I searched 12 crystals that contain titanium for a formation energy of -0.9133 eV/atom, with a tolerance of 0.1000 eV/atom, calculating one candidate at a time with PBEsol in VASP. From earlier calculations I already had the volume per atom of each candidate:

| candidate | structure | volume per atom (Å³) |
|---|---|---|
| TiNb5CN5 | P4mm | 10.410 |
| TiSiS4 | Cmmm | 17.788 |
| Ti3TaCN3 | P-6m2 | 11.492 |
| ZrTi3N4 | I4/mmm | 10.034 |
| TiTaAlW | F-43m | 15.980 |
| ScTi6Ta | P-6m2 | 17.462 |
| HfTiNb2Si8 | Imm2 | 14.793 |
| Ti2SnC | P6_3/mmc | 14.552 |
| TiTaSi | half-Heusler | 18.749 |
| Mg4TiSnO8 | P2/m | 10.654 |
| ZrTiO4 | R-3m | 9.987 |
| TiSn3O6 | P4/mmm | 12.644 |

In earlier results for crystals that contain titanium, the ones with a larger volume per atom mostly had a higher formation energy, which is what I used here.

1. I started with TiTaSi, which gives 0.6646 eV/atom.
2. Since the value is too high, the next choice is Ti2SnC, whose volume per atom is smaller at 14.552 Å³. The result is -0.8233 eV/atom.

That matches -0.9133 eV/atom, so this is the crystal I was after, found in two runs.